A step-by-step screen of crystals of space group P-4m2 for a wanted elastic constant C12

In this example we have 11 crystals of space group P-4m2 and want to find one whose elastic constant C12 is 64.2 GPa, within 0.7 GPa. The elastic constant C12 is calculated for one candidate at a time, using PET-OMAD-S+D3(BJ) in UPET. We can draw on earlier calculations here, since they give the volume per atom of every candidate. The table that follows summarizes them.

```
candidate,volume per atom (Å³)
AlGa2In3As6,24.631
GaAlSb2,27.852
Ga2AsP,20.729
Cd6SeS5,24.542
In2SbAs,30.273
GaAlN2,10.743
Al2SbAs,25.103
GaAlAs2,22.136
GaInP2,22.033
GaAlP2,19.759
AlB3P4,13.128
```

Earlier work on crystals of space group P-4m2 shows a trend that helps here, since a larger volume per atom tends to come with a lower elastic constant C12. Following this trend, we can pick the next candidate more sensibly.

To get started, we calculate AlB3P4 and obtain 43.2 GPa.

That falls short of the target, so we move to a smaller volume per atom and calculate GaAlN2 (10.743 Å³). The result is 64.4 GPa.

So this is the crystal we were looking for, with a result close enough to 64.2 GPa. The search took two runs.